The in-plane stress of InGaZnO4 (R3m) as a function of biaxial strain in the (0001) plane

The aim was to find the biaxial strain in the (0001) plane at which the in-plane stress of InGaZnO4 (R3m) came to 1.7 GPa, within 0.4 GPa. The runs used PET-OMat-S+D3(BJ) in UPET 0.3.1. Only a fixed set of settings was available for the simulations: -1.6, -0.8, +0.8 and +1.6 %.

Starting at +1.6 %, the calculation returned 3.7 GPa.

The value so far was too high. Since more stretching needs more tensile stress, the next run used +0.8 %, which gave 1.9 GPa. This matched 1.7 GPa closely enough, and the search was complete.